# Sifting through crystals of space group P4/mmm that contain samarium for a given lattice parameter a

Among 9 crystals of space group P4/mmm that contain samarium, the aim is one with a lattice parameter a of 3.63 Å, give or take 0.04 Å. The lattice parameter a is calculated with PBEsol in VASP for one candidate after another.

Already on hand for all candidates is the mean atomic mass, given below.

| candidate | mean atomic mass (u) |
|---|---|
| SmY | 119.6 |
| Sm2NiSnO6 | 57.4 |
| SmGd2AlN | 101.2 |
| Sm2VZnO6 | 51.3 |
| CaSm | 95.2 |
| SmIn5Rh | 118.2 |
| LaSm | 144.6 |
| CeSm | 145.2 |
| SmTi2AlN | 57.4 |

Previous results offer a hint for crystals of space group P4/mmm that contain samarium: where the mean atomic mass is higher, the lattice parameter a is mostly smaller. To begin, SmGd2AlN is calculated. Its lattice parameter a is 4.80 Å. Too high, then. Next is CeSm, whose mean atomic mass of 145.2 u is higher, and it yields 3.33 Å. The last two points suggest, along a straight line, a mean atomic mass near 136.2 u. Among those left, LaSm is closest at 144.6 u, and its result is 3.62 Å. This crystal fits, and the search ends here.